From a set of 14 crystals that contain oxygen, a crystal with a density of 9.67 g/cm³ is sought, with a tolerance of 0.30 g/cm³. The density is computed for one candidate at a time using PBE+D3(BJ) in Quantum ESPRESSO.

Each candidate is listed below together with its mean atomic mass, which is already known.

\begin{tabular}{lr}
\hline
candidate & mean atomic mass (u) \\
\hline
RbNaCl2O8 (R3m) & 26 \\
MgCdH4O4 (C2/m) & 20 \\
InClO (Pmmn) & 55 \\
Cd2As2O5 (P-3m1) & 51 \\
Li2TeO3 (C2/c) & 32 \\
Ca2O (R-3m) & 32 \\
PbO (Pmn2\_1) & 112 \\
Sr2H3NO6 (P-62m) & 24 \\
CsClO4 (F-43m) & 39 \\
HgO (rock salt) & 108 \\
Sr2CdCu2Bi2O8 (I4/mmm) & 64 \\
CdSnO2 (P4/nmm) & 66 \\
AlGaAg2Se2O2 (Pm) & 63 \\
ZnH2O2 (P-3m1) & 20 \\
\hline
\end{tabular}

For crystals that contain oxygen, previous results indicate that the density is mostly higher where the mean atomic mass is higher. The next candidate is chosen on this basis.

Li2TeO3 is taken as the first candidate. The calculated density is 4.04 g/cm³.

This is too low, so a crystal with a higher mean atomic mass is chosen next: PbO, with a mean atomic mass of 112 u. It gives 9.82 g/cm³.

This is the crystal that was sought, and the search concludes here.